The target is a volume per atom of 16.60 Å³ for TiAu4 (I4/m), with a tolerance of 0.02 Å³. The setting varied is biaxial strain in the (110) plane, and each point is calculated with mBEEF in VASP 6.6.1. Only 0, +0.8, +1.6 and +2.4 % can be used as settings for the runs.

At +0.8 %, the first calculation yields 16.56 Å³. Because stretching a crystal usually gives it more volume, a value that is too low points to +1.6 % as the next setting. That run gives 16.66 Å³. Neither +0.8 % nor +1.6 % gives a result within the tolerance, although the target of 16.60 Å³ lies between them and no setting exists in between. The best is +0.8 %, with 16.56 Å³. A straight line through both results meets the target at roughly +1.12 %.